This section looks for a transverse speed of sound of 1.715 km/s, to within 0.090 km/s, among 12 crystals that contain indium. The transverse speed of sound of each candidate is computed separately with PET-OMAD-S in UPET. Earlier calculations give the mean nearest-neighbour distance for every candidate, as shown in the following table.

| candidate | structure | mean nearest-neighbour distance (Å) |
|---|---|---|
| In2AsP | F-43m | 2.57 |
| InCuTe2 | I-42d | 2.62 |
| Al4InP5 | R3m | 2.38 |
| Al2InAsP2 | Imm2 | 2.42 |
| InBSbN | R3m | 1.88 |
| Sr2Zn4InTl | R-3m | 3.04 |
| Ca4InAuN2 | Amm2 | 2.47 |
| In8SbAs4P3 | R3m | 2.60 |
| Zn2InAgSe4 | I-42m | 2.49 |
| InBi | P4/mmm | 3.42 |
| In2B3P5 | Imm2 | 2.10 |
| AlGa4InN6 | P3 | 1.94 |

For crystals that contain indium, earlier results indicate that the transverse speed of sound is mostly lower where the mean nearest-neighbour distance is larger. The choice of candidates follows this. We start with In2AsP, which gives 2.328 km/s. The result exceeds the target. The next candidate therefore has a larger mean nearest-neighbour distance: InCuTe2 (2.62 Å), which gives 1.734 km/s. This crystal meets the target of 1.715 km/s within the tolerance, and the search stops.